We want to find the biaxial strain in the (100) plane at which MgZnO2 (P-4m2) has a volume per atom of 13.00 Å³, with a tolerance of 0.03 Å³. To do this, we run RPBE calculations in Quantum ESPRESSO at several settings. The available settings are -1.2, 0, +1.2 and +2.4 %. Any answer therefore has to be one of these values.

A first run at 0 % returns 12.61 Å³. The result so far is too low. Since stretching a crystal usually gives it more volume, the next setting should lie on the side that corrects this, so we ran +1.2 %, which gave 12.80 Å³. The last two runs define a straight line, and it meets the target at about +2.5 %. Since +2.4 % is the nearest setting we can use, we run there and find 13.01 Å³. This result meets the target within the tolerance, so we stopped the search at this point.